**Finding the isotropic strain that gives Au (fcc) a chosen pressure**

The pressure of Au (fcc) depends on the isotropic strain. We look for the isotropic strain that gives −2.2 GPa, within 0.4 GPa. For this we run r2SCAN calculations in the unnamed plane-wave code. The calculations can be done only at +0.5, +1, +1.5, +2, +2.5 and +3 %.

We begin with +2.5 %. This gives −9.1 GPa.
The last result was too low. The next step follows from the fact that compressing the lattice raises the pressure. We therefore try +2 %. The run gives −7.6 GPa.
A linear estimate from the last two runs points to about +0.20 %. We take the nearest setting, +0.5 %. The result is −2.2 GPa.
This result matches −2.2 GPa within the tolerance. So the search is complete.

Every run from this section appears in the following table. The rows follow the order of the runs.

```
strain (%)	pressure (GPa)
2.5	-9.1
2	-7.6
0.5	-2.2
```